The aim is to identify which of 8 sheets that contain tellurium has an ionisation energy of 5.789 eV, within 0.030 eV. The ionisation energy is calculated for one candidate at a time, using HSE03 in VASP 6.6.1. The crystal structures used in these calculations had previously been relaxed with PBE+D3(BJ).

For all candidates, the band gap has already been calculated. The values are collected below.

| candidate | form | band gap (eV) |
|---|---|---|
| InTe | single layer | 2.129 |
| Bi3SbTe6 | single layer | 1.211 |
| Bi2Te3 | 3 layers | 0.662 |
| BiSb7Te12 | single layer | 0.982 |
| MnBiSbTe4 | 2 layers | 0.642 |
| Sb2Te3 | 3 layers | 0.375 |
| MnBi2Te4 | single layer | 1.321 |
| BiSbTe3 | single layer | 1.069 |

For sheets that contain tellurium, previous results indicate that the ionisation energy is mostly higher where the band gap is larger. The next candidate is chosen on this basis.

MnBi2Te4 is taken as the first candidate. The calculated ionisation energy is 5.148 eV.

As the result is too low, a candidate with a larger band gap is taken next. For InTe (2.129 eV), the calculation gives 5.783 eV.

The value agrees with the target of 5.789 eV within the tolerance, so this crystal is the one being looked for.